The volume per atom of Ga2SbAs (P-4m2) as a function of biaxial strain in the (001) plane: locating the target

This part of the work searches over biaxial strain in the (001) plane for Ga2SbAs (P-4m2) until its volume per atom matches 27.00 Å³ to within 0.02 Å³, using PET-OMat-S calculations in UPET. We can carry out the calculations at -0.5, 0, +0.5 and +1 %, and at no other settings.

First up is the run at 0 %, which gives 26.86 Å³. So far the result is too low. Since stretching a crystal usually gives it more volume, we moved to +0.5 % next, and that gave 27.01 Å³. With that inside the tolerance, we can stop. The search used two runs altogether.